# Determination of the pressure at which PbTiO3 (P4mm) attains a specified band gap

This entry documents a search for the pressure at which PbTiO3 (P4mm) attains a band gap of 1.47 eV (tolerance 0.01 eV), using PBEsol in Quantum ESPRESSO. Calculations are available only at the following settings: 0, 5, 10 and 15 GPa.

The first run, at 5 GPa, gives 1.58 eV. The value is too high, and a single point does not indicate the direction of change. A second run at 10 GPa gives 1.52 eV.

A linear estimate from the last two results places the target near 14.2 GPa. The closest setting, 15 GPa, gives 1.47 eV. This meets the target: at 15 GPa, the value is 1.47 eV.

All of the runs described in this section appear in the table below, ordered as they were performed.

\begin{tabular}{lr}
\hline
pressure (GPa) & band gap (eV) \\
\hline
5 & 1.58 \\
10 & 1.52 \\
15 & 1.47 \\
\hline
\end{tabular}